We search among 12 crystals that contain strontium for one with a minimum direct gap of 2.631 eV. A difference of 0.100 eV is allowed. Each candidate is calculated in turn with r2SCAN in GPAW.

For each candidate, earlier calculations provide the volume per atom. The following table collects them.

| candidate | volume per atom (Å³) |
|---|---|
| SrBi2S6 (P-31m) | 28.163 |
| Na2SrSnS4 (I-42m) | 25.462 |
| SrCaTi2O6 (Imm2) | 11.649 |
| Sr2AsF (P4/mmm) | 26.190 |
| SrSn2PbO6 (Fm-3m) | 13.395 |
| SrH2 (fluorite) | 16.813 |
| BaSrZr2O6 (Cmmm) | 14.460 |
| SrCaAsI (Pmm2) | 44.662 |
| SrCa2P2O8 (R-3m) | 11.867 |
| Sr2ZnAs2 (I4/mmm) | 32.000 |
| SrCa3Zn2N4 (Amm2) | 16.865 |
| SrHfAl2O6 (P4/mmm) | 10.017 |

The volume per atom helps us here. In earlier results for crystals that contain strontium, crystals with a larger volume per atom mostly had a smaller minimum direct gap.

We start with SrSn2PbO6. The result is 2.363 eV. The value is below the target. Next comes SrCaTi2O6, whose volume per atom is smaller at 11.649 Å³. The result is 2.668 eV. It is within the tolerance, so the search ends with this crystal.